The task: find the biaxial strain in the (0001) plane at which the volume per atom of LaIr3Si2 (P6/mmm) comes to 16.615 Å³, within 0.030 Å³. The runs use PET-MAD-S 1.6 in UPET 0.3.1. The choice of settings is fixed. Calculations can be done at -3, -2, -1 and 0 %, and at no other values.

At 0 %, the first run gives 16.858 Å³.
We know that stretching a crystal usually gives it more volume. The current value is too high. This points to -2 % as the next setting. The result is 16.411 Å³.
By a straight line through the last two points, the target lies at about -1.1 %. The run at -1 %, the nearest setting, gives 16.632 Å³.
That is close enough to 16.615 Å³. The search stops after three runs.